## Searching crystals that contain sulfur for a target Debye temperature

We have 11 crystals that contain sulfur and want the one whose Debye temperature is 143.49 K, within 10.00 K. Each candidate gets its own PET-MAD-S 1.6 calculation in UPET 0.3.1, one after another. For every candidate the mean atomic mass is already known, and here it is:

\begin{tabular}{lrr}
\hline
candidate & structure & mean atomic mass (u) \\
\hline
ScAgS2 & I-42d & 54 \\
Li2In2SeS3 & C2 & 52 \\
LaSc2S4Br & P4/mmm & 55 \\
MgS & zinc blende & 28 \\
Cd2HgSeS2 & Cm & 95 \\
Mg3Zn3Se2S4 & R3 & 46 \\
TeSO6 & R-3 & 32 \\
Be2InCuS4 & I-42m & 41 \\
Zn3Cd5SeS7 & R3m & 66 \\
Cs4SeS4 & P-43m & 82 \\
In5AuS8 & F-43m & 73 \\
\hline
\end{tabular}

Among earlier results for crystals that contain sulfur, those with a higher mean atomic mass mostly have a lower Debye temperature, so that is what guides the choice here. Our first pick is LaSc2S4Br. It comes out at 242.35 K. The value lies above the target. A crystal with a higher mean atomic mass should help, so Zn3Cd5SeS7 (66 u) is next, giving 240.66 K. The result is too high, so a crystal with a higher mean atomic mass comes next: In5AuS8, with a mean atomic mass of 73 u. It gives 238.30 K. We're above the target, so we pick Cs4SeS4, whose mean atomic mass of 82 u is higher. That gives 143.64 K. This is the one we wanted, and the search ends after four runs.